This section searches 12 crystals that contain zirconium for a formation energy of -2.80 eV/atom, within 0.09 eV/atom. Calculations are done individually with ABINIT, using PBE.

Values of mean nearest-neighbour distance for each candidate, from earlier calculations, are listed below.

```
candidate,mean nearest-neighbour distance (Å)
Sr2ZrTiO6 (P4/mcc),2.1272
Zr3CN (R3c),2.2857
ZrIn3N4 (Pm-3m),2.3659
ZrN (rock salt),2.3005
Sr2ZrTiO6 (P4/mbm),2.1332
BaSrZrTiO6 (Pmmm),2.1808
ZrTiSn2O6 (P4mm),2.0308
ZrTi2NbO8 (I-4m2),1.8631
ZrSnS4 (Imma),2.5756
BaZr2PbO6 (P4/mmm),2.2751
PbZrO3 (cubic perovskite),2.2684
LiZr2PO6 (P4/mmm),2.2019
```

The selection uses a trend from earlier results for crystals that contain zirconium: where the mean nearest-neighbour distance is larger, the formation energy is mostly higher.

The search starts with ZrTiSn2O6, which gives -2.33 eV/atom. Above target. Next is ZrTi2NbO8, with a smaller mean nearest-neighbour distance (1.8631 Å). Result: -2.84 eV/atom. This is the required crystal. The search is complete after two runs.